At which strain along [110] under uniaxial stress does the uniaxial stress of MgS (rock salt) reach 1.558 GPa, within 0.400 GPa? Calculations with PBE in SIESTA are used to answer this question. Within this study, a crystal can be computed at -3, -1.5, +1.5 and +3 % only.

At −3 %, the starting point, the calculation returns −3.969 GPa. It is well established that more stretching needs more tensile stress. As the current result was too low, the setting −1.5 % was the sensible next choice, and it returned −1.889 GPa. A straight line through the last two runs reaches the target at about +1.0 %. The nearest available setting is +1.5 %, which gives 1.781 GPa. The value is acceptably close to 1.558 GPa, and no further runs are required.